Target: a substitution energy of 2.997 eV ± 0.100 eV. Candidates: 14 point defects in crystals that contain germanium. Method: PET-MAD-S 1.6, UPET, one candidate per run. The table below lists the change in volume per atom of each candidate, taken from earlier calculations.

\begin{tabular}{lrrr}
\hline
candidate & crystal structure & defect & change in volume (\%) \\
\hline
Ge3Sn & P3m1 & Sb-doped, cell of 36 atoms & 1.7 \\
SiGe & Imm2 & Sn-doped, cell of 32 atoms & 1.7 \\
Si7Ge & Pm & P-doped, cell of 32 atoms & -0.6 \\
Si3Ge2SnC2 & Pmm2 & As-doped, +3\% biaxial strain in the (001) plane, cell of 32 atoms & 0.2 \\
Si4Ge3Sn4C5 & Pm & N-doped, cell of 32 atoms & 0.2 \\
Mg2Zn2SiGeS8 & C2/m & Al-doped, cell of 28 atoms & -0.2 \\
SiGe4Sn3 & Cm & Al-doped, cell of 32 atoms & -1.6 \\
Si3GeO8 & Cmmm & In-doped, cell of 24 atoms & 8.3 \\
Si5GeSn2 & R3m & P-doped, cell of 48 atoms & -0.1 \\
ZnGeAs2 & I-42d & In-doped, cell of 40 atoms & 1.0 \\
Si15Ge & Cm & Al-doped, cell of 48 atoms & 0.7 \\
Si4GeSn2C5 & Pm & Bi-doped, cell of 24 atoms & 1.9 \\
Si4GeC3 & P-43m & Ga-doped, cell of 64 atoms & 0.5 \\
Ti4Si3Ge & Fmmm & Sc-doped, cell of 32 atoms & 1.1 \\
\hline
\end{tabular}

Earlier work on point defects in crystals that contain germanium shows that a larger change in volume per atom is mostly found together with a higher substitution energy, and this is used to direct the search. The calculation of Al-doped Mg2Zn2SiGeS8, as first candidate, yields -1.540 eV. Since the value lies below the target, In-doped Si3GeO8 is chosen for its larger change in volume per atom of 8.3 %. Its result is 6.746 eV. This is too high, so a crystal with a smaller change in volume per atom is taken next: Sb-doped Ge3Sn, with 1.7 %. It gives 0.330 eV. Too low. Moving to a larger change in volume per atom, the search takes Bi-doped Si4GeSn2C5, whose change in volume per atom is 1.9 %, and obtains 0.743 eV. No crystal was found to meet the target of 2.997 eV. According to the rule governing the search and the values obtained so far, the required change in volume per atom lies between 1.9 % and 8.3 %, and none of the untried candidates lies within that span. Closest recorded value: 0.743 eV, for Bi-doped Si4GeSn2C5.